We want to find the biaxial strain in the (10-10) plane at which SiO2 (P6_3/mmc) has an in-plane stress of −3.69 GPa, to within 0.40 GPa. The calculations use BKS in LAMMPS. Only the settings -1.6, -0.8, +0.8 and +1.6 % can actually be computed here.

At −0.8 %, the first result is −1.92 GPa.

The current value is too high. From physics, more stretching needs more tensile stress, so the search moves on to −1.6 %. The result is −3.87 GPa.

That is within the tolerance, so the search ends here after two runs.

Interpolated between the runs, the setting for exactly −3.69 GPa comes out near −1.526 %.